Finding the strain along [1-100] under uniaxial stress that gives AlInP2 (P3m1) its target band gap

For AlInP2 (P3m1), we are looking for the strain along [1-100] under uniaxial stress that gives a band gap of 0.882 eV within 0.010 eV. Each run is an LDA calculation in CP2K 2026.2. The crystal structures were relaxed beforehand with PBEsol. The available settings are 0, +1, +2 and +3 %, and nothing in between can be run.

Starting from 0 %, we get 1.013 eV. A value that is too high from the very end of the range narrows things down to one side. Our next run therefore used +2 %, and it returned 0.905 eV.

That step went the right way but not far enough, so we moved on to +3 %. It gives 0.849 eV. No setting meets the tolerance. The neighbours +2 % and +3 % bracket the target of 0.882 eV, with +2 % nearer at 0.905 eV. Drawing a straight line between their results, we would expect 0.882 eV at about +2.4 %.

For reference, the full set of runs follows in the order they were carried out.

```
strain (%),band gap (eV)
0,1.013
2,0.905
3,0.849
```